## Screening films that contain nickel by work function

Which of 12 films that contain nickel has a work function of 4.672 eV, within 0.050 eV? We answer this by calculating the work function with r2SCAN in VASP 6.6.1, one candidate after the other. Earlier calculations have already provided the mean nearest-neighbour distance of these candidates. They are listed here.

```
candidate        crystal structure    film  mean nearest-neighbour distance (Å)
NiW(110)                    P4/mmm   7.5 Å                                 2.53
NiSi(100)                     Pmmn   5.9 Å                                 2.29
Ni2MoSi3(11-20)                R3m   7.5 Å                                 2.30
NiS(11-20)                     R3m  14.1 Å                                 2.21
HfNi2Si2(100)               I4/mmm   7.4 Å                                 2.34
Zr2Ni(101)                  I4/mcm   6.0 Å                                 2.60
Mg4Ni3(001)                   C2/m  16.0 Å                                 2.46
NiRu(110)                   P4/mmm   7.2 Å                                 2.49
ZnNi(110)                   P4/mmm   7.5 Å                                 2.45
LaNi2As2(101)               I4/mmm   3.8 Å                                 2.40
NiRuGe2(010)                Pmn2_1   5.6 Å                                 2.39
KNi2Sb2P2(100)                Immm  15.7 Å                                 2.44
```

The search is guided by a trend seen in earlier results for films that contain nickel. Those with a larger mean nearest-neighbour distance mostly have a smaller work function.

For the first candidate, KNi2Sb2P2(100), the calculation gives 3.864 eV. Since the value is too low, we pick NiSi(100), whose mean nearest-neighbour distance is smaller at 2.29 Å. The calculation gives 4.995 eV. Fitting a straight line to the last two results places the target at a mean nearest-neighbour distance of about 2.33 Å. HfNi2Si2(100), at 2.34 Å, is the closest of those left, and its result is 4.749 eV. The linear estimate from the last two results is a mean nearest-neighbour distance of about 2.36 Å. We take NiRuGe2(010), the nearest candidate left with 2.39 Å, and obtain 4.659 eV. That settles it after four runs: this crystal is the one we were looking for.